What biaxial strain in the (100) plane gives ZrHf3N2 (Amm2) a strain normal to the plane of -0.673 %, within 0.100 %? SevenNet-l3i5 calculations in SevenNet provide the answer. Calculations are available only at -1.5, -0.75, +0.75 and +1.5 %.

The search starts at -0.75 %, which gives 0.706 %. +1.5 % comes next and gives -1.367 %. It was chosen because the value so far is too high and a crystal that is stretched in a plane usually gets thinner across it. By a straight line through the last two points the target lies at about +0.75 %. The run at +0.75 %, nearest to it, gives -0.691 %. The search therefore ends, since the result is within the tolerance.